# Adjusting the biaxial strain in the (0001) plane to set the volume per atom of AlGaBAs3 (P3m1)

The aim was to find the biaxial strain in the (0001) plane that brings the volume per atom of AlGaBAs3 (P3m1) to 19.516 Å³, within a tolerance of 0.040 Å³, on the basis of LDA calculations carried out in GPAW. Runs can be carried out only at -0.8, 0, +0.8 and +1.6 %, with no intermediate settings.

At 0 %, the initial run returns 19.299 Å³.

It is known that stretching a crystal usually gives it more volume. As the value reached so far is too low, the search moves to the side this points to, where +0.8 % gives 19.544 Å³.

The result lies close enough to 19.516 Å³ to fall within the tolerance, and no further runs are needed.